Search over share of Cd replaced by Zn for a target Debye temperature in CdS (zinc blende)

The search described below seeks the share of Cd replaced by Zn at which CdS (zinc blende) has a Debye temperature of 229 K, within 5 K, with every run done with PBEsol in Quantum ESPRESSO. Runs are available at 0, 25, 50, 75 and 100 % and at no other settings, which means the setting in question can only be one of these.

The initial run is made at 50 % and gives 274 K.

Since the value is too high and one run cannot indicate the direction, a second calculation is carried out at 0 %, with a result of 219 K.

Because the target lies between the values found at 0 % and 50 %, the next setting is 25 %, where the result is 245 K.

The settings 0 % and 25 % sit next to each other and their results enclose 229 K, but both fall outside the tolerance. Of the two, 0 % comes closest, at 219 K. A straight line drawn between the results meets the target at roughly 10 %.